The question here is which of 10 films with (001) faces has an ionisation energy of 8.358 eV, within 0.100 eV. The ionisation energy was calculated with r2SCAN in VASP 6.6.1, for one candidate at a time.

Below, the candidates are listed together with their mean nearest-neighbour distance from earlier calculations.

| candidate | crystal structure | film | mean nearest-neighbour distance (Å) |
|---|---|---|---|
| KSbS2(001) | C2/c | 5.8 Å | 2.602 |
| YVO4(001) | I4_1/a | 11.1 Å | 1.817 |
| In2O3(001) | C2/m | 13.2 Å | 2.127 |
| PbS(001) | rock salt | 15.0 Å | 2.837 |
| Cu2S(001) | P4_32_12 | 7.8 Å | 2.214 |
| IrSi(001) | P2_13 | 4.7 Å | 2.393 |
| GeO2(001) | P4_12_12 | 7.2 Å | 1.710 |
| CsI(001) | rock salt | 7.8 Å | 3.836 |
| AuTeI(001) | P2_1/c | 7.1 Å | 2.631 |
| NaMgF3(001) | Pnma | 8.0 Å | 2.002 |

Among films with (001) faces, a larger mean nearest-neighbour distance mostly goes with a lower ionisation energy, according to earlier results. This guides which candidate to try next. The search begins with Cu2S(001). Its ionisation energy is 4.693 eV. Too low a value calls for a smaller mean nearest-neighbour distance. The next candidate is GeO2(001), at 1.710 Å, and it gives 8.336 eV. This crystal therefore meets the requirement, and no further candidates need to be calculated.